UPET 0.3.1 calculations with PET-OMat-S guide the search. The target is a mean nearest-neighbour distance of 2.5829 Å for TiPtGe (half-Heusler), within 0.0004 Å. We vary the share of Pt replaced by Pd. Only a fixed set of settings is available: 0, 25, 50, 75 and 100 %.

We start at 25 %. The result is 2.5839 Å. The value is too high. One run does not show which way to go, so we try 0 %. It gives 2.5932 Å.

Wrong direction. We switch to 75 % on the other side and get 2.5806 Å. We draw a straight line through the last two results. It hits the target near 61 %. We run at 50 %, the closest setting, and get 2.5821 Å. The target of 2.5829 Å sits between the results of 25 % and 50 %, two adjacent settings. Neither is close enough. So the search stops here. The nearer one is 50 %, which gives 2.5821 Å. A straight line between them meets the target at about 39 %.